Among 10 crystals of space group R-3m that contain oxygen, one is sought whose electronic permittivity is 3.4, within 0.1. Each candidate is calculated in turn, using PBE in VASP.

For each candidate, the band gap is already known from earlier calculations. The following table gives these values.

| candidate | band gap (eV) |
|---|---|
| KLi6BiO6 | 1.52 |
| NaRhO2 | 1.19 |
| NaLi6BiO6 | 1.40 |
| NaYO2 | 4.27 |
| LiAsO2 | 1.04 |
| Cs2Al2SO3 | 3.48 |
| CsLi6BiO6 | 1.48 |
| RbLi6BiO6 | 1.50 |
| AgBiO2 | 0.94 |
| LaCuO2 | 2.54 |

Earlier results for crystals of space group R-3m that contain oxygen show that those with a larger band gap mostly have a lower electronic permittivity. This guides the choice.

1. The search begins with AgBiO2, which gives 6.4.
2. This lies above the target. A crystal with a larger band gap is tried next: Cs2Al2SO3, at 3.48 eV. The result is 3.4.

So this crystal meets the target of 3.4. The search stops.